This entry records a search among 12 crystals that contain sodium for one with a band gap of 3.838 eV, within 0.100 eV. Candidates are calculated one after another with PBEsol, using VASP 6.6.1.

Previously calculated values of the formation energy are as follows for each candidate.

```
candidate     structure  formation energy (eV/atom)
Na2Ti3Cl8           R3m                     -1.6428
NaHO               Pbcm                     -1.3725
NaLaZr2O6        P4/mmm                     -3.2509
NaPbAs         P4_2/mmc                     -0.0289
NaPCO               R3m                     -0.4644
NaLiNb2O6          C2/c                     -2.6033
Na2Pd3Se4          Fddd                     -0.5751
NaLaZn3CdP4          Pm                     -0.5477
NaTl3        Cu3Au type                     -0.0827
NaInO            P4/mmm                     -0.9559
Na3In3P2           Pmmm                      0.0803
NaAgCl2           P-3m1                     -1.1237
```

Earlier results for crystals that contain sodium show that those with a higher formation energy mostly have a smaller band gap, which guides the choice of candidate. The first calculation, for Na3In3P2, gives a band gap of 0.000 eV. As the result is too low, the search moves to a lower formation energy, choosing NaLiNb2O6 (-2.6033 eV/atom). This gives 3.808 eV. This is the crystal that matches 3.838 eV, so the search finishes here.